This search concerns TiWSe2S2 (P3m1): which pressure brings its lattice parameter a to 3.33 Å, within 0.01 Å? Each run is a calculation with rev-vdW-DF2 in Quantum ESPRESSO 7.5. The available settings are limited to 0, 1.5, 3 and 6 GPa, and no runs can be made at other values.

The initial run at 0 GPa gives a value of 3.35 Å. The value obtained is too high. Physically, pressure usually shortens the lattice parameters. The search accordingly proceeds to 1.5 GPa, with a result of 3.33 Å. Since this is within the tolerance, the search is closed, having taken two runs in total.